The task is to find the biaxial strain in its plane that brings the minimum direct gap of ZrHf3Se8 (single layer) to 0.963 eV, within 0.010 eV. Each run is a calculation with r2SCAN in GPAW. Only the settings 0, +0.75, +1.5 and +2.25 % can be computed. Values between them are not available.

The first setting is +0.75 %. It gives 1.053 eV. The value is too high, but one run gives no direction. A further run at 0 % is needed. It yields 0.963 eV. The result is close enough to 0.963 eV. The search is complete after two runs.